This search looks among 10 crystals that contain cadmium for a shear modulus of 16.86 GPa within 0.40 GPa. Candidates are taken one by one, and each is calculated with MACE-MPA-0 in MACE.

The volume per atom of each candidate is known from earlier calculations and is listed in the table below.

| candidate | volume per atom (Å³) |
|---|---|
| MgCdGe2As4 (P222_1) | 26.0 |
| ZnCd2NiSe4 (Pm) | 25.5 |
| CdFeTe2 (P-4m2) | 32.4 |
| Zn4Cd3HgSe8 (R3m) | 26.9 |
| Zn2CdCuO4 (P3m1) | 13.3 |
| Mg4CdHgAs4 (Pm) | 22.4 |
| Zn5CdTeS5 (P3m1) | 22.3 |
| MgZnCd2Sn4O12 (R3) | 12.6 |
| Mg2Cd4Se3S3 (P3m1) | 27.2 |
| CdTe (P3_121) | 32.2 |

The choice is guided by earlier results for crystals that contain cadmium, in which a larger volume per atom mostly goes with a lower shear modulus.

We start with CdFeTe2, which gives 13.79 GPa. The value is too low. CdTe, whose volume per atom is smaller at 32.2 Å³, comes next and gives 16.97 GPa. This crystal therefore meets the target of 16.86 GPa, and the search is complete.